Finding the pressure that gives GaCuTeO (P3m1) a chosen density

At which pressure does the density of GaCuTeO (P3m1) come to 6.54 g/cm³, within 0.02 g/cm³? The following runs with PBEsol in VASP 6.6.1 settle this. The workflow can run calculations only at 0, 1.5, 3 and 4.5 GPa.

At 0 GPa, the first calculation gives 6.34 g/cm³. So far the result is too low, and pressure raises the density. The search therefore moves to 1.5 GPa, on the side that corrects this, and obtains 6.47 g/cm³. From a straight line through the last two points, the target should lie near 2.3 GPa. The nearest setting we can use is 3 GPa, and it gives 6.59 g/cm³. At this point the search has run out of settings to try. The results for 1.5 GPa and 3 GPa, which sit next to each other, lie on either side of 6.54 g/cm³, but both fall outside the tolerance. We report 3 GPa as the closest, with 6.59 g/cm³, and note that linear interpolation would place the target near 2.4 GPa.

All runs described so far are summarized below, listed in the order they were performed.

| pressure (GPa) | density (g/cm³) |
|---|---|
| 0 | 6.34 |
| 1.5 | 6.47 |
| 3 | 6.59 |